To find the pressure at which the lattice parameter a of Li16Sb2N8O (R-3) comes to 5.9424 Å, give or take 0.0090 Å, I did a series of PBE runs in VASP 6.6.1. I have 0, 3, 6 and 9 GPa to choose from when setting up runs, and nothing in between.

The first run, at 0 GPa, gives 6.0099 Å. The result so far is too high. Since pressure usually shortens the lattice parameters, I moved to 6 GPa, which gives 5.8839 Å.

Drawing a straight line through the last two results puts the target near 3.2 GPa. So next is 3 GPa, giving 5.9429 Å. This lies within the tolerance, which ends the search after three runs.